Among 12 crystals of space group P3m1, one with a maximum zone-centre phonon frequency without LO shift of 274.36 cm⁻¹ (within 30.00 cm⁻¹) is sought. Candidates are calculated one after the other with PET-OMat-S in UPET 0.3.1.

From earlier calculations, bulk modulus is available for every candidate and is given in the table below.

```
candidate	bulk modulus (GPa)
CrWMo2N4	295
InB2N3	212
HfCrWC3	263
Cd4Se3S	47
TaSi7C8	204
AgPd2Sn2	96
Si3GeC2	134
Mg4TiSiO8	105
Al4GaInAs6	62
Ti2TaSiC4	177
InBP2	80
In2Ni2Bi	71
```

Among crystals of space group P3m1, bulk modulus and maximum zone-centre phonon frequency without LO shift mostly rise together according to earlier results. This trend was used to pick the next candidate.

1. For InBP2, taken as the first candidate, 679.45 cm⁻¹ is obtained.
2. The value is too high. A candidate with a lower bulk modulus, Cd4Se3S at 47 GPa, was calculated next and yields 257.51 cm⁻¹.

With the target of 274.36 cm⁻¹ matched within tolerance, the search ends at this crystal after two runs.